**Locating a target Young's modulus among crystals that contain gallium**

The search concerns 12 crystals that contain gallium, of which one with a Young's modulus of 51.7 GPa (within 6.0 GPa) is wanted. Each Young's modulus is calculated separately with SevenNet-0 in SevenNet.

Values of the mean nearest-neighbour distance, obtained in earlier calculations, are given for each candidate in the following table.

| candidate | structure | mean nearest-neighbour distance (Å) |
|---|---|---|
| GaIn2BiSe6 | R3 | 2.688 |
| Al2GaAs3 | P3m1 | 2.479 |
| Ga3SbAs2 | P3m1 | 2.510 |
| Al2Ga2SiO8 | C2/m | 1.830 |
| Al2Ga4AsN5 | P3m1 | 2.001 |
| MgGa2Te4 | I-4 | 2.696 |
| AlGaCoRu | P4mm | 2.510 |
| AlGaIn2S6 | P-6m2 | 2.460 |
| GaInBAs3 | P3m1 | 2.341 |
| YGaPb | P-62m | 2.979 |
| Li2Ga2TeSe3 | C2 | 2.502 |
| Ti4Ga2Fe5Co | Amm2 | 2.491 |

Earlier results for crystals that contain gallium indicate that a larger mean nearest-neighbour distance mostly comes with a lower Young's modulus, and the candidates are chosen with this in mind.

For YGaPb, taken first, the Young's modulus is found to be 18.1 GPa.

Too low a value is obtained, so the search moves to a smaller mean nearest-neighbour distance. For MgGa2Te4, with 2.696 Å, the result is 26.5 GPa.

With a straight line through the last two results, the target is placed at a mean nearest-neighbour distance of about 1.847 Å. Of the candidates left, Al2Ga2SiO8 is nearest, at 1.830 Å, and the result is 230.4 GPa.

Since the target has been exceeded, GaIn2BiSe6 is chosen for its larger mean nearest-neighbour distance of 2.688 Å, and it gives 20.8 GPa.

As the value is too low, Ga3SbAs2 is calculated next, its mean nearest-neighbour distance being smaller at 2.510 Å. The result is 49.5 GPa.

The crystal sought is thus found after five runs.